Search over 12 crystals of space group P-43m for a volume per atom of 21.9 Å³, within 0.5 Å³. One PET-OMat-S+D3(BJ) calculation per candidate, run in UPET 0.3.1. Already available for all candidates is the mean atomic mass:

```
candidate  mean atomic mass (u)
Cd4Se3S                   89.83
ZnCd3Te4                 114.13
In4Sb3P                  106.94
Cd4TeSe3                 101.77
Al4Sb3P                   63.02
Hf3SnO8                   65.18
GaIn3Sb4                 112.65
Ga3InP4                   55.99
In4AsP3                   78.39
Cd4SeS3                   78.10
Zn4Se3S                   66.31
Hg4TeS3                  128.27
```

Among crystals of space group P-43m, a higher mean atomic mass has mostly gone with a larger volume per atom in earlier results. The search uses this to pick candidates.

Run 1, ZnCd3Te4: 33.0 Å³. The result is too high. Moving to a lower mean atomic mass, Cd4SeS3 at 78.10 u gives 26.0 Å³. A straight line through the last two results puts the target at a mean atomic mass of about 57.00 u. Nearest remaining: Ga3InP4 (55.99 u), which gives 21.5 Å³. This crystal meets the target within the tolerance. The search stops here.